The question is which of 12 films with (110) faces that contain selenium reaches an ionisation energy of 4.606 eV, to within 0.040 eV. Each candidate is calculated in turn using PBEsol in Quantum ESPRESSO.

The table below lists the mean nearest-neighbour distance of every candidate, taken from earlier calculations.

| candidate | crystal structure | film | mean nearest-neighbour distance (Å) |
|---|---|---|---|
| Pb2SeS(110) | P4/mmm | 12.0 Å | 2.813 |
| Pb3SeS2(110) | I4/mmm | 11.9 Å | 2.764 |
| Sb4Te3Se3(110) | P-1 | 14.0 Å | 2.757 |
| Pb2TeSe(110) | Pmc2_1 | 9.5 Å | 2.969 |
| LiAsSe2(110) | C2/m | 5.4 Å | 2.443 |
| InCuSe2(110) | I-42d | 4.1 Å | 2.420 |
| Na2Se(110) | antifluorite | 19.4 Å | 2.903 |
| PbSe(110) | rock salt | 17.4 Å | 2.896 |
| Cd2SeS(110) | P4/mmm | 5.5 Å | 2.654 |
| Hg3SeS2(110) | – | 12 Å, Se at the surface | 2.509 |
| Hg2SeS(110) | Pmc2_1 | 11.0 Å | 2.519 |
| HgSe(110) | zinc blende | 10.9 Å | 2.611 |

The choice was guided by earlier results for films with (110) faces that contain selenium, among which those with a larger mean nearest-neighbour distance mostly have a lower ionisation energy.

1. The first candidate is Sb4Te3Se3(110), and its ionisation energy comes out as 4.862 eV.
2. Because this is too high, we move to a larger mean nearest-neighbour distance and calculate Na2Se(110), whose mean nearest-neighbour distance is 2.903 Å. This gives 4.635 eV.

The result matches the target of 4.606 eV within the tolerance, so this crystal is the one sought.